**AlRh (CsCl type): finding the pressure for a given Fermi velocity**

The task is to find the pressure at which AlRh (CsCl type) has a Fermi velocity of 6.24 ×10⁵ m/s, within 0.02 ×10⁵ m/s. The runs use r2SCAN in GPAW. The set of possible settings is fixed. It consists of 0, 3, 6 and 12 GPa.

The search begins at 0 GPa, with a result of 6.00 ×10⁵ m/s. A value that is too low at an end setting leaves one direction open. The search takes that direction. 3 GPa gives 6.13 ×10⁵ m/s.

Draw a straight line through the last two results. It meets the target at roughly 5.5 GPa. Next run: 6 GPa, giving 6.25 ×10⁵ m/s. The target was 6.24 ×10⁵ m/s. This result is within the tolerance, so the search ends.

All runs are collected below. They appear in the order in which they were made.

| pressure (GPa) | mean Fermi velocity (×10⁵ m/s) |
|---|---|
| 0 | 6.00 |
| 3 | 6.13 |
| 6 | 6.25 |